## Searching crystals that contain copper for a given elastic constant C13

The task is to find, among 12 crystals that contain copper, one with an elastic constant C13 of 74 GPa, within 4 GPa. Candidates are calculated one by one with PET-OMat-S in UPET.

Each candidate has a known formation energy from earlier work. The values are these:

```
candidate    structure  formation energy (eV/atom)
Al3CoCu           P3m1                     -0.3916
Al2Co2Cu          R-3m                      0.0159
Cu5Pt             R-3m                      0.3255
TiCu2AgW          I4mm                      0.2232
Co5Cu3           P-6m2                      0.0401
CoCu2Ag         P4/mmm                      0.1833
FeCu5Sn6           R-3                      0.0189
KVCuN2           P-4m2                     -0.2862
Co2Cu           I4/mmm                      0.1034
Mn2Cu2AsP         P4mm                     -0.1129
FeCo2Cu         P4/mmm                      0.0657
MnCuAgSnSe4        I-4                     -0.3187
```

Earlier results for crystals that contain copper show a trend. Those with a higher formation energy mostly have a higher elastic constant C13. This guides the choice. For MnCuAgSnSe4, the first candidate, the calculation gives 42 GPa. The last result is too low. So a crystal with a higher formation energy is next: Mn2Cu2AsP, with -0.1129 eV/atom. It gives 73 GPa. This is the crystal that was sought.